Finding the pressure that gives Al3In2As3P2 (R3m) a chosen volume per atom

At which pressure does the volume per atom of Al3In2As3P2 (R3m) reach 23.43 Å³, within 0.10 Å³? Calculations with r2SCAN+D4 in the unnamed code answer this. The choice is limited to 0, 2, 4 and 8 GPa, since runs are possible only there.

The first run, at 8 GPa, gives 21.74 Å³. The value so far is too low. Since pressure lowers the volume per atom, the next setting is 2 GPa, which gives 23.17 Å³. Through the last two results, a straight line meets the target at about 0.9 GPa, so the next run is at 0 GPa. It gives 23.77 Å³. No setting meets the target of 23.43 Å³. It lies between the results for 0 GPa and 2 GPa, and the closer of these is 2 GPa with 23.17 Å³. Linear interpolation places the target near 1.1 GPa.